Finding which of the 13 films with (11-20) faces has a surface energy of 0.94 J/m², within 0.06 J/m², meant calculating the candidates one after the other, which I did with PET-OMAD-S+D3(BJ) in UPET.

The following table gives the mean nearest-neighbour distance of all the candidates, as found in earlier calculations.

| candidate | crystal structure | film | mean nearest-neighbour distance (Å) |
|---|---|---|---|
| GaInN2(11-20) | R-3m | 6.3 Å | 2.018 |
| YAgSe2(11-20) | P3m1 | 6.2 Å | 2.593 |
| Al2SbP(11-20) | R3m | 10.3 Å | 2.409 |
| Al2GaP3(11-20) | P3m1 | 5.8 Å | 2.323 |
| Al2PN(11-20) | P3m1 | 5.2 Å | 1.964 |
| GaCuTeS(11-20) | R3m | 4.0 Å | 2.289 |
| Ga2InAs2P(11-20) | P3m1 | 4.0 Å | 2.390 |
| ZnTe(11-20) | wurtzite | 4.3 Å | 2.561 |
| Sc2AlInN4(11-20) | P3m1 | 6.9 Å | 1.968 |
| AlGa2As2P(11-20) | P3m1 | 5.9 Å | 2.379 |
| YScAlN3(11-20) | P3m1 | 4.8 Å | 2.056 |
| GaBPN(11-20) | R3m | 8.0 Å | 1.709 |
| Ga2BSbAs2(11-20) | P3m1 | 9.7 Å | 2.257 |

Among films with (11-20) faces, a larger mean nearest-neighbour distance has mostly gone with a lower surface energy in earlier results, which helped decide which candidate to try.

My first choice was ZnTe(11-20), and its surface energy turned out to be 0.50 J/m².

Being too low, the result pointed to a crystal with a smaller mean nearest-neighbour distance. That was Al2SbP(11-20), at 2.409 Å, with a result of 0.89 J/m².

That makes this crystal the one being looked for, and the search stops here.